The task is to find a crystal with an ionisation energy of 5.04 eV, within 0.05 eV, among 9 films that contain indium. The ionisation energy of each candidate is computed separately with PBE in Quantum ESPRESSO 7.5.

For each candidate, the band gap from earlier calculations is:

| candidate | crystal structure | film | band gap (eV) |
|---|---|---|---|
| AlGaInP3(010) | Imm2 | 8.0 Å | 1.28 |
| YSc2In2N5(110) | I4mm | 4.7 Å | 0.19 |
| GaInAs2(11-20) | R3m | 4.2 Å | 1.52 |
| Li2Zn3InN3(110) | – | 10 Å, In at the surface | 0.87 |
| InAlN2(11-20) | R3m | 8.3 Å | 0.75 |
| In5Sb2As3(100) | Imm2 | 4.5 Å | 1.27 |
| Al2InAsP2(010) | – | 12 Å, As at the surface | 1.03 |
| ScInO3(100) | C2/m | 17.3 Å | 2.38 |
| GaIn5P6(10-10) | P31m | 6.2 Å | 1.23 |

For films that contain indium, earlier results indicate that the ionisation energy is mostly higher where the band gap is larger. The choice of candidates follows this trend.

The first candidate is GaIn5P6(10-10). Its ionisation energy comes out as 5.42 eV. The value exceeds the target, so the choice moves to a smaller band gap. Al2InAsP2(010) (1.03 eV) gives 5.29 eV. A straight line through the last two results puts the target at a band gap of about 0.65 eV. Of the remaining candidates, InAlN2(11-20) comes nearest (0.75 eV). It gives 5.10 eV. This result is too high. A crystal with a smaller band gap is tried next. That is YSc2In2N5(110), with a band gap of 0.19 eV. It gives 3.71 eV. The search for a crystal with 5.04 eV ends without a match. The rule and the results so far place the required band gap between 0.19 eV and 0.75 eV. No untried candidate has band gap in this range. The closest of the computed values was that of InAlN2(11-20), namely 5.10 eV.